**Screening of films with (11-20) faces by ionisation energy**

Which of 12 films with (11-20) faces has an ionisation energy of 4.50 eV, within 0.04 eV? The ionisation energy is calculated for one candidate at a time, with PBE+D3(BJ) in GPAW. The crystal structures were relaxed beforehand with PBEsol.

Earlier calculations give the band gap for every candidate. These values are listed here.

```
candidate          crystal structure             film  band gap (eV)
CdTe(11-20)                 wurtzite            6.9 Å          1.863
ZnPbPN(11-20)                   P3m1            3.8 Å          0.608
K2BrCl(11-20)                   R-3m            6.8 Å          3.862
In3As2P(11-20)                  P3m1            4.2 Å          1.676
Ge3Sn(11-20)                     R3m  6.3 Å, H-capped          1.108
SrCaO2(11-20)                  P-6m2            6.8 Å          0.950
AlIn2SbAs2(11-20)               P3m1            8.7 Å          0.991
Al2PN(11-20)                     R3m            8.6 Å          0.685
Cd2AsBr(11-20)                  P3m1            8.3 Å          0.387
AgInTe2(11-20)                   R3m            9.2 Å          0.671
MgCdTeS(11-20)                  P3m1            8.6 Å          1.952
BiP(11-20)                       R3m            6.1 Å          0.379
```

For films with (11-20) faces, earlier results link band gap and ionisation energy. A larger band gap mostly means a higher ionisation energy. The next candidate is chosen on that basis. Candidate 1 is CdTe(11-20). The calculated ionisation energy is 5.45 eV. Too high. So the next pick has a smaller band gap. SrCaO2(11-20), with 0.950 eV, gives 2.17 eV. A straight line through the last two results puts the target at a band gap of about 1.599 eV. In3As2P(11-20) comes nearest among those left, at 1.676 eV. It gives 5.07 eV. The value is too high, so the search moves to a smaller band gap. Ge3Sn(11-20) has 1.108 eV, and its result is 4.51 eV. This is the crystal the search was for. The search ends.